At what strain along [100] under uniaxial stress does AlGa4InN6 (Cm) attain a minimum direct gap of 1.65 eV, to within 0.01 eV? Calculations with LDA in VASP are used to answer this. Calculations are available only at the following settings: -1, 0, +1 and +2 %.

A first calculation is made at +2 % and returns 1.61 eV. The first run used the extreme setting, and the value it gave is too low. Only settings on one side of the range remain, so +1 % is tried next. It gives 1.67 eV. The search ends without a setting that satisfies the tolerance. Between the neighbouring settings +1 % and +2 % the result passes the target of 1.65 eV, but neither is close enough. The best available is +1 %, at 1.67 eV. Linear interpolation places the target at about +1.3 %.